This search looked for a crystal among 12 crystals of space group C2/m with a maximum zone-centre phonon frequency without LO shift of 432 cm⁻¹, within 20 cm⁻¹. The maximum zone-centre phonon frequency without LO shift was computed one candidate at a time, with PBEsol in the unnamed code.

From earlier calculations, the mean nearest-neighbour distance of every candidate was already known. These values are listed below.

```json
[
  {"candidate": "Nb2Mo3", "mean nearest-neighbour distance (Å)": 2.73},
  {"candidate": "Zr2Ta5C7", "mean nearest-neighbour distance (Å)": 2.22},
  {"candidate": "Zr2Nb2ReW", "mean nearest-neighbour distance (Å)": 2.82},
  {"candidate": "Ba2TaBiO6", "mean nearest-neighbour distance (Å)": 2.16},
  {"candidate": "Y3Sc2InN6", "mean nearest-neighbour distance (Å)": 2.28},
  {"candidate": "Sc3In2N5", "mean nearest-neighbour distance (Å)": 2.23},
  {"candidate": "Na2Ag3Cl5", "mean nearest-neighbour distance (Å)": 2.73},
  {"candidate": "Sc2O3", "mean nearest-neighbour distance (Å)": 2.02},
  {"candidate": "Sc7AlN8", "mean nearest-neighbour distance (Å)": 2.19},
  {"candidate": "Ca5SeS4", "mean nearest-neighbour distance (Å)": 2.81},
  {"candidate": "Sr4GeSnO8", "mean nearest-neighbour distance (Å)": 2.08},
  {"candidate": "GaInS3", "mean nearest-neighbour distance (Å)": 2.42}
]
```

Earlier results for crystals of space group C2/m showed that those with a larger mean nearest-neighbour distance mostly had a lower maximum zone-centre phonon frequency without LO shift, and this was used to guide the choice of candidates. The search began with Ba2TaBiO6. Its maximum zone-centre phonon frequency without LO shift came out as 759 cm⁻¹. Because the result was too high, the search turned to a larger mean nearest-neighbour distance. Nb2Mo3, with a mean nearest-neighbour distance of 2.73 Å, gave 252 cm⁻¹. The value was too low. The next candidate therefore had a smaller mean nearest-neighbour distance: GaInS3, with 2.42 Å, which gave 358 cm⁻¹. From a straight line through the last two results, the target corresponded to a mean nearest-neighbour distance of about 2.20 Å. Among the candidates left, Sc7AlN8 was nearest at 2.19 Å. Its result was 670 cm⁻¹. A linear estimate from the last two results placed the target at a mean nearest-neighbour distance of about 2.37 Å. The nearest candidate left was Y3Sc2InN6 (2.28 Å), which gave 588 cm⁻¹. After five runs, the search ended without a match. Based on the results so far and the rule that guided the search, the wanted crystal should have had a mean nearest-neighbour distance between 2.28 Å and 2.42 Å, but none of the untried candidates fell in that range. The closest result was that of GaInS3, at 358 cm⁻¹.